Calculations with PBEsol in Quantum ESPRESSO 7.5 are used to find the thickness of a film with (001) faces that brings the band gap of NaBr (rock salt) to 4.348 eV, within 0.009 eV. Calculations can be done at 5.9, 8.9, 11.8 and 14.8 Å and at no other setting.

The first value, obtained at 14.8 Å, is 4.167 eV. A value that is too low at the outermost setting leaves a single direction open. The search therefore continues with 11.8 Å and obtains 4.202 eV.

The last step went the right way but not far enough, so the next run is at 5.9 Å, further on. It gives 4.353 eV. This agrees with 4.348 eV to within the tolerance, and the search is complete.

The following table gives each of these runs in order of execution.

<table>
<tr><th>thickness (Å)</th><th>band gap (eV)</th></tr>
<tr><td>14.8</td><td>4.167</td></tr>
<tr><td>11.8</td><td>4.202</td></tr>
<tr><td>5.9</td><td>4.353</td></tr>
</table>